Here the share of F replaced by Cl is varied until the maximum zone-centre vibration frequency of CaF2 (Pnma) comes to 347.25 cm⁻¹, allowing 4.00 cm⁻¹ either way. Each run is an r2SCAN calculation in the unnamed code. The set of settings is fixed at 0, 12.5, 62.5, 75 and 100 %, and runs outside that set are not possible.

The first run, at 62.5 %, gives 360.11 cm⁻¹. The value is above the target. With only one point the direction is unknown, so I tried 0 % next, which gives 426.37 cm⁻¹.

Drawing a straight line through the last two points puts the target near 75 %. I used 75 %, the closest available setting, and got 349.83 cm⁻¹. That counts as a match for the target, and the search is finished after three runs.